The biaxial strain in the (001) plane is sought at which Zr2FeBiTe2 (P-4m2) has a density of states near the Fermi level of 0.872 states/eV per atom, with a tolerance of 0.004 states/eV per atom. Calculations with PBEsol in VASP 6.6.1 decide the question. Runs can be performed at -3, -1.5, 0, +1.5 and +3 %, and at no other setting.

Run 1: at 0 %, result 0.826 states/eV per atom.
Since the result lies below the target and one run fixes no direction, a further run is made at +3 %. It yields 0.789 states/eV per atom.
Assuming a straight line through the last two results, the target lies near −3.7 %. The run is made at the closest available setting, −3 %, and gives 0.870 states/eV per atom.
The deviation from 0.872 states/eV per atom is within the tolerance. The search is complete after three runs.